Log: screening crystals that contain nitrogen by density

Using PBEsol in VASP, I compute the density of one candidate after another among 12 crystals that contain nitrogen until one is at 5.001 g/cm³ to within 0.300 g/cm³. For each candidate I already have the mean atomic mass:

```
candidate          mean atomic mass (u)
LuSc2N3 (P-3m1)                    51.2
ZrTiCr2N4 (Pmm2)                   37.4
Zr4HfTiN6 (Pm)                     56.3
CrW2Mo5N8 (Pm)                     63.2
YInN2 (Pmmn)                       57.9
YIn7N8 (P4/mmm)                    62.8
ZnAl6SiN8 (Pm)                     23.0
Ti5Cr2N7 (C2/m)                    31.5
Ta2MoN3 (P-6m2)                    83.3
HfSi2GePb2N8 (Cm)                  59.6
Y2ScIn5N8 (Pm)                     56.8
CaSiBN (P4/nmm)                    23.2
```

Previous results for crystals that contain nitrogen link a higher mean atomic mass with a higher density in most cases, and I choose the next candidate with that in mind.

Candidate 1 is Ta2MoN3. Result: 13.268 g/cm³.

Above target. Next candidate: Ti5Cr2N7, mean atomic mass 31.5 u, which is lower. It gives 5.811 g/cm³.

A straight line through the last two results puts the target at a mean atomic mass of about 25.9 u. Among those left, CaSiBN comes nearest (23.2 u), and it gives 3.085 g/cm³.

The search turns up nothing further. What I have so far, together with the rule behind the search, places the wanted mean atomic mass between 23.2 u and 31.5 u. I have no untried candidate in that range. My closest result remains 5.811 g/cm³, for Ti5Cr2N7.